Using VASP 6.6.1 with PBEsol, we locate the biaxial strain in the (010) plane at which GeBiSbTe4 (C2/m) reaches a volume per atom of 29.29 Å³ to within 0.03 Å³. The available settings are limited to -1, -0.5, 0, +0.5 and +1 %.

The search begins at 0 %, which gives 29.60 Å³. We know that stretching a crystal usually gives it more volume. As the present value is too high, the search continues with -1 % and obtains 29.28 Å³. The result meets the target of 29.29 Å³ within the tolerance, so the search stops after two runs. By interpolation, the value would equal 29.29 Å³ at approximately -0.969 %.